Among 12 crystals of space group P3m1, we seek one with a maximum zone-centre phonon frequency without LO shift of 260.24 cm⁻¹ within 20.00 cm⁻¹. The calculations use PET-OMat-S as implemented in UPET, one candidate at a time. The following table lists the mean nearest-neighbour distance of every candidate from earlier calculations.

```
candidate    mean nearest-neighbour distance (Å)
HfAl2W3C2                                  2.310
Si4GeSn                                    2.406
Sr3SiSe                                    3.120
Al5GaAs3P3                                 2.414
Pt2RuMo3Si3                                2.514
Zn2BeSeS2                                  2.289
Si2Sn3C3                                   2.080
Hg2PCl                                     2.578
Co2NiRh                                    2.486
FePdPt                                     2.638
MnCrGeP                                    2.337
In4Au3Sn2                                  2.897
```

In earlier results for crystals of space group P3m1, a larger mean nearest-neighbour distance usually accompanies a lower maximum zone-centre phonon frequency without LO shift. Candidates are chosen with this in mind.

We compute MnCrGeP first and obtain 411.11 cm⁻¹.

This exceeds the target. The next candidate has a larger mean nearest-neighbour distance. We choose Pt2RuMo3Si3, with 2.514 Å, which yields 329.97 cm⁻¹.

We draw a straight line through the last two results. It places the target near a mean nearest-neighbour distance of 2.666 Å. The nearest remaining candidate, FePdPt at 2.638 Å, gives 259.14 cm⁻¹.

It matches 260.24 cm⁻¹ within the tolerance. The search ends after three runs.